## Adjusting biaxial strain in its plane to reach a target film height for ZnHgBr4 (single layer)

Using UPET 0.3.1 with PET-MAD-S 1.6, we determined which biaxial strain in its plane brings the film height of ZnHgBr4 (single layer) to 2.96 Å, allowing a deviation of 0.01 Å. Runs are available at 0, +1.2, +2.4 and +3.6 % and at no other settings.

A calculation at +1.2 % gives a value of 3.07 Å. As the result lies above the target and one point alone does not show which way to proceed, we tried +2.4 % next, obtaining 3.02 Å. A straight line through the last two runs reaches the target at about +3.8 %. The nearest available setting is +3.6 %, which gives 2.96 Å. As this falls within the tolerance, the search stops, having taken three runs in total.